We look for a band gap of 1.42 eV, within 0.08 eV, among 13 crystals of space group P1. Each candidate is calculated separately. The method is HSE06@PBE, the program GPAW 26.7.0. We did not relax the structures again. They had been relaxed with r2SCAN before.

The mean atomic mass is already known for every candidate. The table lists it.

| candidate | mean atomic mass (u) |
|---|---|
| Ge2SnS5O | 49 |
| Ga6In2SbAsP6 | 64 |
| Be4Se3S5 | 36 |
| CdAg2HgAs2S6 | 73 |
| Zr3HfSe8 | 90 |
| AlAgTeS | 74 |
| Zr3HfS8 | 59 |
| Zn2Ag4Si2S5O3 | 52 |
| Mg3ZnSi2Ge2N8 | 28 |
| Rb2Au2ICl5 | 87 |
| Na6B2Se5S | 42 |
| Si3Ge5SnPb | 77 |
| PbBiSbS3O3 | 76 |

We choose the next candidate with a rule from earlier results. For crystals of space group P1, the band gap is mostly smaller when the mean atomic mass is higher.

First we calculate Zr3HfS8. Its band gap is 1.74 eV. Too high. We need a higher mean atomic mass, so we take Ga6In2SbAsP6 (64 u). It gives 1.38 eV. The result is close enough to 1.42 eV, and the search stops here.